Locating a wanted density of states near the Fermi level among films that contain calcium

This section searches 11 films that contain calcium for one whose density of states near the Fermi level is 0.9 states/eV per atom, within 0.1 states/eV per atom. Each candidate is calculated in turn with PBEsol in VASP. Earlier calculations give the following mean nearest-neighbour distance for each of the candidates.

\begin{tabular}{lrrr}
\hline
candidate & crystal structure & film & mean nearest-neighbour distance (Å) \\
\hline
BaCa2Si3(100) & – & 7 Å, Ca at the surface & 2.787 \\
CaMnFeAs2(100) & I-4m2 & 5.7 Å & 2.466 \\
Ba4Ca6N5(11-20) & – & 9 Å, Ba at the surface & 2.343 \\
Ca2N(11-20) & – & 9 Å, Ca at the surface & 2.264 \\
Ca2P(10-11) & R-3m & 14.2 Å & 2.770 \\
Ca2CuO3(010) & Immm & 3.8 Å & 2.013 \\
CaSi(100) & Cmcm & 4.5 Å & 2.646 \\
Ba2Ca3(110) & – & 10 Å, Ba at the surface & 3.801 \\
Ca2ZnAg(010) & Amm2 & 4.0 Å & 2.819 \\
CaGa(100) & Cmcm & 3.9 Å & 2.744 \\
SrCaN(110) & P2/m & 9.5 Å & 2.391 \\
\hline
\end{tabular}

Among films that contain calcium, a larger mean nearest-neighbour distance has mostly gone with a higher density of states near the Fermi level in earlier results, and the search uses this as a guide.

For the first candidate, CaSi(100), the calculated density of states near the Fermi level is 1.2 states/eV per atom. This is above the target, and Ca2N(11-20) is chosen next for its smaller mean nearest-neighbour distance of 2.264 Å. It yields 0.3 states/eV per atom. A straight line through the last two results puts the target at a mean nearest-neighbour distance of about 2.519 Å. Of the candidates left, CaMnFeAs2(100) comes nearest (2.466 Å), and it gives 0.7 states/eV per atom. The search stops without a match. Based on the values obtained so far, a suitable crystal would need a mean nearest-neighbour distance from 2.466 Å to 2.646 Å, and no remaining candidate has one in that range. Of the crystals computed, CaMnFeAs2(100) came nearest, with 0.7 states/eV per atom.